Finding the biaxial strain in the (001) plane that gives Zn3CdO4 (Cm) the wanted minimum direct gap

At which biaxial strain in the (001) plane does the minimum direct gap of Zn3CdO4 (Cm) reach 0.343 eV, within 0.006 eV? To answer this I ran calculations with PBE in GPAW. Please keep in mind that the runs are restricted to 0, +0.75, +1.5 and +2.25 %.

A first run at 0 % gave a value of 0.361 eV. With the extreme setting of the first run giving too high a result, every remaining candidate lay on a single side of it. Of these, +0.75 % was tried next, and the calculation returned 0.330 eV. Neither 0 % nor +0.75 % gives a result within the tolerance, although these two settings are neighbours and their results lie on either side of 0.343 eV. Of the two, +0.75 % comes closest with 0.330 eV. Interpolating linearly between them would put 0.343 eV at about +0.44 %.